Matching a wanted Debye temperature within crystals of space group P6_3/mmc

I searched 14 crystals of space group P6_3/mmc for a Debye temperature of 256.97 K, with a tolerance of 20.00 K, calculating one candidate at a time with MACE-MPA-0 in MACE.

Here is the mean nearest-neighbour distance for each candidate, taken from earlier calculations:

```
candidate  mean nearest-neighbour distance (Å)
AlCuO2                                   1.888
NbNi3                                    2.544
CsAsO2                                   2.456
ThHfPd6                                  2.841
RbGaTe2                                  3.077
In2Cu2O5                                 2.029
SrO                                      2.504
AlInCu2O5                                1.968
GaRu2                                    2.534
Ta3CrC2                                  2.290
Zn4AlGaO7                                1.966
InPb2N                                   2.776
ScAuSn                                   2.867
CrBeN2                                   1.918
```

I chose the next candidate using a trend from earlier results: for crystals of space group P6_3/mmc, a larger mean nearest-neighbour distance mostly means a lower Debye temperature. I began with CrBeN2. Its Debye temperature comes out at 759.25 K. Since the value is too high, the next choice is RbGaTe2, whose mean nearest-neighbour distance is larger at 3.077 Å. The result is 168.60 K. Fitting a straight line to the last two results, the target should be at a mean nearest-neighbour distance of roughly 2.904 Å. The closest remaining candidate is ScAuSn (2.867 Å), which gives 253.12 K. This is the one, and the search ends here.